Among 13 crystals that contain titanium, the aim is a formation energy of -3.38 eV/atom within 0.10 eV/atom. Candidates are calculated one after another with r2SCAN in VASP. Known values of mean nearest-neighbour distance, from earlier calculations, are collected in the table below for all candidates.

| candidate | structure | mean nearest-neighbour distance (Å) |
|---|---|---|
| HfTi3C4 | C2/m | 2.1739 |
| Ti2Pd3 | Cmcm | 2.6291 |
| TiVNiGe | Pmn2_1 | 2.4948 |
| TiAl2PbO6 | P4/mmm | 1.9670 |
| Ti8CN3 | P2/m | 2.0790 |
| TiTaO4 | I4_1md | 1.9748 |
| MgZrTiO5 | Amm2 | 1.9617 |
| Ti4ZnSiC2 | P-6m2 | 2.2728 |
| Ti2SnPb3O9 | Pmm2 | 2.0380 |
| TiNb2MoN4 | P3m1 | 2.1776 |
| Zr2TiWSi4 | Pmm2 | 2.5811 |
| ZrHfTi2Mo2N6 | Pm | 2.1132 |
| TiNbCo4 | R-3m | 2.4428 |

For crystals that contain titanium, earlier results point to a trend: a larger mean nearest-neighbour distance mostly comes with a higher formation energy. The choice of candidates follows it.

First comes TiVNiGe, whose formation energy comes out as -0.34 eV/atom.

The next candidate, MgZrTiO5, has a smaller mean nearest-neighbour distance (1.9617 Å), as the last result was too high. It gives -3.42 eV/atom.

Since the result falls within the tolerance of the target, this crystal is the answer and the search ends.